# Searching films that contain indium for a wanted ionisation energy

Among 11 films that contain indium, we are looking for one whose ionisation energy is 5.66 eV, to within 0.04 eV. Each candidate is calculated in turn with r2SCAN in VASP 6.6.1. The structures used here come from an earlier relaxation with PBEsol. Earlier calculations give us a starting point: the band gap of each candidate, shown in the table below.

```
candidate        crystal structure                     film  band gap (eV)
In2IBr(010)                   Amm2                   11.6 Å          1.502
In2SbAs(010)                    Cm                   13.4 Å          0.870
InAs(110)                        –  13 Å, As at the surface          0.911
YScIn2N4(010)                   Cm                    6.6 Å          0.534
In3SbAsP(010)                 Imm2                    4.4 Å          1.283
In2BSb3(100)                  Imm2                    6.3 Å          0.171
AlInP2(11-20)                  R3m                   10.0 Å          1.355
InI(001)                         –  12 Å, In at the surface          1.736
GaInSbAs(11-20)               P3m1                    4.3 Å          1.642
In2O3(0001)                   R-3c                    9.7 Å          1.937
In3SbAs2(110)                    –  13 Å, Sb at the surface          0.657
```

Among films that contain indium, a larger band gap usually goes with a higher ionisation energy, according to earlier results. This helps us decide which candidate to try next.

1. Our first calculation is for InAs(110), with a result of 5.09 eV.
2. We are too low, which points to a crystal with a larger band gap. With 1.355 eV, AlInP2(11-20) fits, and it gives 5.69 eV.

So this crystal is the one we were searching for, and we can stop here.